**Finding a suitable volume per atom among crystals of four elements**

The task is to find which of 15 crystals of four elements has a volume per atom of 8.78 Å³, within 0.50 Å³. We shall calculate the volume per atom with r2SCAN+D3(BJ) in the unnamed plane-wave code, taking one candidate after another.

The mean atomic mass is already known for all the candidates. It is listed below.

| candidate | mean atomic mass (u) |
|---|---|
| ZrHf2TiS8 (P2/m) | 62.71 |
| HC4IN (P-1) | 27.14 |
| Mg2TiSnO6 (R3) | 31.12 |
| Mg8TeSeS6 (Pm) | 37.09 |
| HfSnSeS3 (C2/m) | 78.73 |
| Ga5SbTe7Se2 (P3m1) | 101.43 |
| LaScAl2O6 (P-3m1) | 33.38 |
| Zn3CdS2O2 (Amm2) | 50.58 |
| Ba2HfTiO6 (P4/mmm) | 59.70 |
| H4CN2O (P-42_1m) | 7.51 |
| Zr2SiGeO8 (I-4m2) | 34.26 |
| YSc2InN4 (I4/mmm) | 43.71 |
| TaNbIn2O8 (P2) | 52.62 |
| VMo3Te4S4 (Pm) | 81.45 |
| ZnIn2SiO6 (I4/m) | 41.91 |

Among crystals of four elements, a higher mean atomic mass has mostly gone with a larger volume per atom in earlier results, and this helps us decide what to try next.

First, Mg8TeSeS6: the calculation gives 23.89 Å³. The result is above the target, so the next candidate should have a lower mean atomic mass. We choose H4CN2O, with 7.51 u, and get 8.75 Å³. This is close enough, so this crystal is our answer after two runs.